Among 13 gallium vacancies in crystals that contain oxygen, a crystal with a defect formation energy of 6.555 eV, within 0.100 eV, is sought. Candidates are calculated one after another with SevenNet-0, using SevenNet 0.13.0.

For each candidate, the maximum shift of a host atom has already been calculated. The values are as follows.

<table>
<tr><th>candidate</th><th>crystal structure</th><th>defect</th><th>max. shift of a host atom (Å)</th></tr>
<tr><td>AlGa2InO6</td><td>R3</td><td>Ga vacancy (site 2 of 2), cell of 39 atoms</td><td>0.38</td></tr>
<tr><td>Lu3GaO6</td><td>R-3</td><td>Ga vacancy (site 2 of 2), cell of 39 atoms</td><td>0.16</td></tr>
<tr><td>ScGaCu2O4</td><td>P-3m1</td><td>Ga vacancy, cell of 31 atoms</td><td>0.24</td></tr>
<tr><td>AlGa3O6</td><td>Cm</td><td>Ga vacancy (site 3 of 3), cell of 29 atoms</td><td>0.18</td></tr>
<tr><td>BaLaGaO4</td><td>I4mm</td><td>Ga vacancy, cell of 34 atoms</td><td>0.41</td></tr>
<tr><td>GaInCu2O4</td><td>C2/m</td><td>Ga vacancy, cell of 31 atoms</td><td>0.41</td></tr>
<tr><td>ZnGa2O4</td><td>spinel</td><td>Ga vacancy, cell of 27 atoms</td><td>0.21</td></tr>
<tr><td>GaInO3</td><td>R3c</td><td>Ga vacancy, cell of 39 atoms</td><td>0.23</td></tr>
<tr><td>Ga3InO6</td><td>R3</td><td>Ga vacancy (site 2 of 3), cell of 39 atoms</td><td>0.21</td></tr>
<tr><td>Ga2CdO4</td><td>spinel</td><td>Ga vacancy, cell of 27 atoms</td><td>0.32</td></tr>
<tr><td>AlGaIn2O6</td><td>R3</td><td>Ga vacancy, cell of 39 atoms</td><td>0.27</td></tr>
<tr><td>Al3GaO6</td><td>R3</td><td>Ga vacancy, cell of 39 atoms</td><td>0.19</td></tr>
<tr><td>ScAl2GaO6</td><td>R3</td><td>Ga vacancy, cell of 39 atoms</td><td>0.19</td></tr>
</table>

Earlier results for gallium vacancies in crystals that contain oxygen show that those with a larger maximum shift of a host atom mostly have a lower defect formation energy. This guides the choice of candidates.

Beginning with the Ga vacancy in ZnGa2O4, the calculation yields a defect formation energy of 8.818 eV. The result lies above the target. Moving to a larger maximum shift of a host atom, the next candidate is the Ga vacancy in AlGa2InO6 (0.38 Å), which gives 8.231 eV. Since the value exceeds the target, the next candidate should have a larger maximum shift of a host atom. The calculation for the Ga vacancy in BaLaGaO4, whose maximum shift of a host atom is 0.41 Å, gives 6.524 eV. This lies within the tolerance, and the crystal is accordingly the one being looked for.